### Tuning the band gap of SiO2 (P3_221) by varying the biaxial strain in the (0001) plane

For SiO2 (P3_221), find the biaxial strain in the (0001) plane that gives a band gap of 5.760 eV, within 0.007 eV. Method PBEsol+D3(BJ), program GPAW. Geometries come from an earlier relaxation with PBEsol. Only -2.4, -1.2, 0, +1.2 and +2.4 % are available as settings.

Run 1, at 0 %, gives 5.814 eV. The result is too high. To find the direction, a run at +2.4 % follows: 5.757 eV. The target of 5.760 eV is met within tolerance, so the search stops here. Interpolated between the runs, the setting for exactly 5.760 eV is about +2.27 %.